# Selecting from crystals that contain nitrogen by effective hole mass

Among 12 crystals that contain nitrogen, we look for one whose effective hole mass equals 1.20 mₑ to within 0.05 mₑ. The effective hole mass is calculated with r2SCAN in VASP, one candidate after another.

Each candidate's band gap is already available from earlier calculations, and the table below sets these values out.

```
candidate  structure  band gap (eV)
SiCN2         Pmn2_1          1.988
ScAlIn2N4       C2/m          2.016
ZnSnN2        Pna2_1          0.544
CaMgHN            C2          2.705
BaSi6N8         Imm2          3.774
Sc3Ga5N8       I-4m2          2.494
ScIn2N3         P3m1          1.013
Li2SiN2       I4/mmm          1.156
AlB2N3         I-4m2          3.826
Y6ScGaN8        P2/m          0.759
YScGaN3           Pm          1.410
Sc5In3N8        P3m1          1.249
```

Within crystals that contain nitrogen, earlier results show that a larger effective hole mass is mostly found together with a larger band gap, and we let this guide the choice.

For the first candidate, YScGaN3, the effective hole mass comes to 0.59 mₑ. Since the value is too low, the search turns to a larger band gap, choosing CaMgHN (2.705 eV). It gives 1.18 mₑ. Since this is within the tolerance of the target, this crystal is the one we were looking for.